### SiP2O7 (P6_3/m): volume per atom against biaxial strain in the (0001) plane

We look for the biaxial strain in the (0001) plane at which SiP2O7 (P6_3/m) has a volume per atom of 11.403 Å³. A deviation of up to 0.040 Å³ is accepted. Each run is a revTPSS calculation with VASP. The list of possible settings is fixed: -2, -1, 0, +1 and +2 %. Runs at other settings are not possible.

The first run, at 0 %, gives 11.779 Å³.
So far the result is too high. From physics, stretching a crystal usually gives it more volume. The next setting is chosen on the side this points to. −2 % gives 11.377 Å³.
This matches 11.403 Å³ within the tolerance. No further runs are needed.
An interpolation between runs places the exact value of 11.403 Å³ at about −1.87 %.